# The biaxial strain in the plane normal to [111] that gives SrTiO3 (cubic perovskite) a chosen energy above the undeformed crystal

The target is an energy above the undeformed crystal of 12 meV/atom for SrTiO3 (cubic perovskite), with a tolerance of 1 meV/atom. The setting varied is the biaxial strain in the plane normal to [111]. Each run uses LDA in the unnamed plane-wave code. Runs were possible only at the settings -2.5, -2, -1.5, -1 and -0.5 %.

At -1.5 %, the calculation yields 7 meV/atom.

The value obtained so far is too low. Since the energy rises as the crystal is deformed further, the search moves to -2 %. This run gives 12 meV/atom.

This is close enough to the target value of 12 meV/atom. The search therefore ends.